### On the strain along [100] under uniaxial stress at which BaPbO3 (Imma) attains a set volume per atom

Sought: the strain along [100] under uniaxial stress at which the volume per atom of BaPbO3 (Imma) reaches 16.016 Å³, within 0.006 Å³. This is answered by calculations with PET-OMat-S+D3(BJ) in UPET 0.3.1. Runs are restricted to the settings -1.5, -1, -0.5 and 0 %.

First, 0 % is tried, giving 16.135 Å³. So far the result is too high. It is known that stretching a crystal usually gives it more volume. The next setting was therefore -0.5 %, which gave 16.093 Å³. A straight line through the two latest results meets the target at about -1.42 %. The setting -1.5 % is taken as nearest and gives 16.012 Å³. With this, the target of 16.016 Å³ is matched within the tolerance. The search ends here.